# Controlling the density of MgSe (wurtzite) with the pressure: a worked exercise

Exercise: find the pressure for which the density of MgSe (wurtzite) equals 3.64 g/cm³ to within 0.02 g/cm³. We use LDA, as implemented in Quantum ESPRESSO. The allowed settings are 0, 1.5, 3, 4.5 and 6 GPa, and no others.

At 0 GPa, the calculation gives 3.39 g/cm³. The value so far is too low. We know that pressure raises the density. This tells us which side to search. The next setting is 3 GPa, and it gives 3.57 g/cm³.

We draw a straight line through the last two results. It meets the target near 4.2 GPa. We run at 4.5 GPa, the closest setting, and get 3.65 g/cm³. That is close enough to 3.64 g/cm³. No further run is needed.

All runs from this exercise are collected in the following table. The order is the order of calculation.

| pressure (GPa) | density (g/cm³) |
|---|---|
| 0 | 3.39 |
| 3 | 3.57 |
| 4.5 | 3.65 |